**Searching crystals with the Heusler structure for a crystal with a given minimum optical phonon frequency**

One candidate at a time, LDA calculations in SIESTA 5.4.2 give the minimum optical phonon frequency of 9 crystals with the Heusler structure, until one reaches 198 cm⁻¹ within 3 cm⁻¹. Earlier calculations give the mean nearest-neighbour distance of each candidate, listed below.

| candidate | mean nearest-neighbour distance (Å) |
|---|---|
| LiAl2Pd | 2.5979 |
| NbAgRu2 | 2.6856 |
| LiAl2Ni | 2.5025 |
| NbAlRu2 | 2.6408 |
| FeOs2Sn | 2.6663 |
| LiAl2Pt | 2.5991 |
| Li2CdSi | 2.6731 |
| Sc2ZnGa | 2.8165 |
| YInAg2 | 2.9476 |

Earlier results for crystals with the Heusler structure show that those with a larger mean nearest-neighbour distance mostly have a lower minimum optical phonon frequency. The search uses this to choose the next candidate. For LiAl2Ni, the first candidate, the result is 225 cm⁻¹. Too high. The next candidate, LiAl2Pd, has a larger mean nearest-neighbour distance of 2.5979 Å and gives 202 cm⁻¹. Drawing a straight line through the last two results places the target near a mean nearest-neighbour distance of 2.6145 Å. Next is LiAl2Pt (2.5991 Å), which gives 198 cm⁻¹. The result is close enough to the target, and the search stops at this crystal.